This search goes through 14 crystals of space group Pm for a density of 6.62 g/cm³, within 0.20 g/cm³. PET-OMat-S calculations in UPET treat one candidate at a time. Candidates with their known mean atomic mass:

```
candidate      mean atomic mass (u)
CoRuSiGe                      65.18
Ge2SiN4                       32.77
Zn2AlGa2InO8                  38.57
B3As3N8                       26.38
Al3In3Co2Cu2                  67.04
GaIn3Sb3N                     99.18
AlGa2As3                      65.20
Nb3Ru3Si2GeSn                 82.94
Ni2PtRuGe4                    88.01
Pt4RuMoSi6                    95.49
NiPt2IrSi4                    94.18
Ni3Pd3Si2Ge                   69.35
ZrHf2N4                       72.03
Sb2Te2Se                     115.54
```

For crystals of space group Pm, earlier results link a higher mean atomic mass to a higher density in most cases, which helps pick the next candidate.

First: Pt4RuMoSi6. Result: 10.70 g/cm³. Too high. Next comes Zn2AlGa2InO8, with a lower mean atomic mass of 38.57 u. Result: 5.63 g/cm³. The last result is too low. A higher mean atomic mass points to AlGa2As3 (65.20 u), which gives 4.56 g/cm³. The result of AlGa2As3 is further from the target, not closer. So more than the mean atomic mass is at work. The search goes on. Since the value is too low, Ni2PtRuGe4 is tried next for its higher mean atomic mass of 88.01 u. It gives 9.73 g/cm³. A straight line through the last two results puts the target at a mean atomic mass of about 74.29 u. ZrHf2N4 comes nearest among those left, at 72.03 u, and gives 7.42 g/cm³. A linear estimate from the last two results gives a mean atomic mass of about 66.50 u. The closest remaining candidate is Al3In3Co2Cu2, with 67.04 u. It gives 6.75 g/cm³. That matches 6.62 g/cm³ within the tolerance. The search stops after six runs.